## Finding the thickness of a film with (0001) faces that gives SiO2 (P3_221) a target band gap

We search for the thickness of a film with (0001) faces that brings the band gap of SiO2 (P3_221) to 5.304 eV within 0.010 eV, using HSE06@PBE in GPAW. A relaxation with PBE precedes these calculations and fixes the structures. Runs are available at 5.5, 7.4, 9.2 and 11 Å and at no other setting.

The first run, at 11 Å, gives 5.544 eV. With the first run at an end setting already too high, the search continues in the one direction left open. It tries 9.2 Å and obtains 5.498 eV. The last step goes the right way but not far enough, so we continue to 7.4 Å. It gives 5.406 eV. Since the last step goes the right way but stops short, we move on to 5.5 Å and get 5.310 eV. The value is close enough to the target, so the search concludes after four runs.